We searched 10 crystals of space group P4/mmm that contain platinum for a maximum zone-centre phonon frequency without LO shift of 246.9 cm⁻¹ (tolerance 8.0 cm⁻¹), calculating one candidate after another with MACE-MPA-0 in MACE 0.3.16. For each candidate, the mean nearest-neighbour distance from earlier calculations is as follows:

| candidate | mean nearest-neighbour distance (Å) |
|---|---|
| Al4CoNi2Pt | 2.515 |
| Al4CoPtRh2 | 2.563 |
| PtRu | 2.743 |
| Co2PtRuSi8 | 2.350 |
| Al2PtRh | 2.626 |
| Fe5CoNiPt | 2.534 |
| CoPtW6 | 2.735 |
| ZnAgPt2 | 2.792 |
| Ni2PdPt | 2.630 |
| Nb2PtRu | 2.796 |

Earlier results for crystals of space group P4/mmm that contain platinum suggest that the maximum zone-centre phonon frequency without LO shift is mostly lower where the mean nearest-neighbour distance is larger, and the search uses this as a guide.

We began with ZnAgPt2, which gives 177.2 cm⁻¹. Since the value falls short, we chose Ni2PdPt, with a smaller mean nearest-neighbour distance of 2.630 Å, and obtained 222.8 cm⁻¹. A straight line through the last two results puts the target at a mean nearest-neighbour distance of about 2.544 Å. Of those left, Fe5CoNiPt comes nearest (2.534 Å), and it gives 230.9 cm⁻¹. That is too low, so next is a crystal with a smaller mean nearest-neighbour distance: Al4CoNi2Pt, at 2.515 Å. It gives 352.1 cm⁻¹. The search ends without a match. Judging by the results so far and the rule that guided the search, the crystal sought should have a mean nearest-neighbour distance between 2.515 Å and 2.534 Å, but none of the untried candidates falls within that range. The closest result was that of Fe5CoNiPt, at 230.9 cm⁻¹.